Target: lattice parameter a of NiAs (NiAs type) equal to 3.5077 Å, tolerance 0.0050 Å. Variable: pressure. Method: LDA. Program: GPAW. Runs are available only at the following settings: 0, 5, 10 and 15 GPa.

The first run is made at 0 GPa and gives 3.5730 Å. As pressure usually shortens the lattice parameters, a value that is too high indicates on which side to continue. The next run uses 10 GPa and yields 3.5085 Å. This is within the tolerance, and the search ends.